**Searching among crystals that contain barium for a particular mean nearest-neighbour distance**

Which of 11 crystals that contain barium has a mean nearest-neighbour distance of 2.862 Å, within 0.050 Å? I calculated the mean nearest-neighbour distance with MACE-MPA-0 in MACE, one candidate at a time. Here is the mean atomic mass of each candidate, known in advance:

| candidate | structure | mean atomic mass (u) |
|---|---|---|
| BaSi3GeO9 | P-6c2 | 31 |
| Ba8Pb2AsP | Amm2 | 135 |
| Ba3CaSb2O | P4/mmm | 102 |
| Ba3Sb | Fm-3m | 133 |
| BaHf2SnO6 | Amm2 | 71 |
| BaCaTiO4 | I4mm | 41 |
| BaZrS3 | P3m1 | 65 |
| BaPbO3 | cubic perovskite | 79 |
| Ba2AlOsSe6 | Fm-3m | 97 |
| BaZr2SnO6 | Pmm2 | 53 |
| BaCuO2 | Cmmm | 58 |

Earlier results for crystals that contain barium show that those with a higher mean atomic mass mostly have a larger mean nearest-neighbour distance, and I used this to guide my choice.

I started with Ba2AlOsSe6, which gives 2.736 Å. The result is below the target, so I picked Ba3CaSb2O, whose mean atomic mass is higher at 102 u. It gives 2.842 Å. That meets the target of 2.862 Å, so this crystal is the one.